### Films that contain germanium and the search for a wanted ionisation energy

Using PBEsol in GPAW 26.7.0, we calculate the ionisation energy of 9 films that contain germanium one after the other until one reaches 4.647 eV within 0.050 eV. Earlier calculations give the mean nearest-neighbour distance of each candidate, as the following table lists.

<table>
<tr><th>candidate</th><th>crystal structure</th><th>film</th><th>mean nearest-neighbour distance (Å)</th></tr>
<tr><td>Ag2GeS3(010)</td><td>Cmc2_1</td><td>10.4 Å</td><td>2.29</td></tr>
<tr><td>Sr2Ca2SiGe(100)</td><td>Pmn2_1</td><td>9.8 Å</td><td>2.99</td></tr>
<tr><td>SiGeAs2O(010)</td><td>Cc</td><td>6.3 Å</td><td>2.00</td></tr>
<tr><td>Ge2SeS(010)</td><td>Cm</td><td>5.8 Å</td><td>2.40</td></tr>
<tr><td>Ge2PNO(010)</td><td>Cc</td><td>9.3 Å</td><td>1.90</td></tr>
<tr><td>GeSe(11-20)</td><td>R3m</td><td>11.7 Å</td><td>2.58</td></tr>
<tr><td>Al2Ge2O7(001)</td><td>C2/c</td><td>4.6 Å</td><td>1.71</td></tr>
<tr><td>ZnGeN2(100)</td><td>Pna2_1</td><td>10.9 Å</td><td>1.86</td></tr>
<tr><td>MgTiAu2Ge2(11-20)</td><td>R3m</td><td>4.3 Å</td><td>2.52</td></tr>
</table>

The choice of the next candidate follows a trend seen in earlier results for films that contain germanium: a larger mean nearest-neighbour distance mostly comes with a lower ionisation energy.

The search starts with Ag2GeS3(010). Its ionisation energy is 5.574 eV. This result is too high, so we turn to a crystal with a larger mean nearest-neighbour distance: GeSe(11-20), whose mean nearest-neighbour distance is 2.58 Å. It gives 4.834 eV. Too high a value calls for a larger mean nearest-neighbour distance. With 2.99 Å, Sr2Ca2SiGe(100) fits, and its calculation yields 2.903 eV. After three runs, the search ends without a match. The results so far, together with the rule that guides the search, place the wanted crystal at a mean nearest-neighbour distance between 2.58 Å and 2.99 Å, but none of the untried candidates falls in that range. The closest result belongs to GeSe(11-20), at 4.834 eV.